The question was which of 9 crystals of space group P4/mmm had an effective hole mass of 0.62 mₑ, within 0.03 mₑ. We calculated the effective hole mass one candidate at a time, with r2SCAN+D3(BJ) in VASP 6.6.1.

From earlier calculations we already had the band gap of each candidate, listed below.

| candidate | band gap (eV) |
|---|---|
| K2CdI2F2 | 3.09 |
| K2CdCl2F2 | 4.11 |
| K2ZnH2Br2 | 1.24 |
| Cs2CdCl2F2 | 4.07 |
| SrCaH4 | 0.61 |
| Rb2CdCl2F2 | 4.08 |
| Sr2SeS | 2.72 |
| LiAgCl2 | 1.92 |
| K2CdBr2F2 | 3.60 |

The choice was guided by earlier results for crystals of space group P4/mmm, where those with a larger band gap mostly also had a larger effective hole mass.

The search began with Rb2CdCl2F2, at 1.17 mₑ.

With the result above the target, we chose LiAgCl2, which had a smaller band gap at 1.92 eV, and got 0.63 mₑ.

That matched the target of 0.62 mₑ, and the search ended after two runs.